A crystal with a minimum direct gap of 1.09 eV within 0.03 eV is sought among 11 crystals that contain phosphorus. The calculations, performed one candidate at a time, employ PBE in PySCF 2.15.1. Prior to these calculations, all structures had been relaxed using PBEsol. Known values of mean atomic mass for the candidates are given below.

```
candidate,mean atomic mass (u)
Al2GaP3 (P3m1),36.1
Ca3PCl3 (Pm-3m),36.8
AlInAsP (Pmm2),61.9
YZnAgP2 (P3m1),64.8
AlInP2 (R3m),50.9
PtP2 (Pa-3),85.7
Ba5P4 (Pnma),90.1
Al3InAs2P2 (Pmm2),50.9
GaP (zinc blende),50.3
Al4AsP3 (Cm),34.5
RuP4 (P-1),45.0
```

As earlier results for crystals that contain phosphorus show, candidates whose mean atomic mass is higher usually have a minimum direct gap that is smaller. The search is steered by this trend.

For the first candidate, Al3InAs2P2, the calculation yields 1.39 eV.

This result is too high, so a crystal with a higher mean atomic mass is chosen next: YZnAgP2, with a mean atomic mass of 64.8 u. It gives 0.78 eV.

A linear estimate places the target at a mean atomic mass of about 57.7 u. Among the candidates still available, AlInAsP (61.9 u) lies nearest and returns 1.09 eV.

With this result, the desired crystal has been found after three runs in total.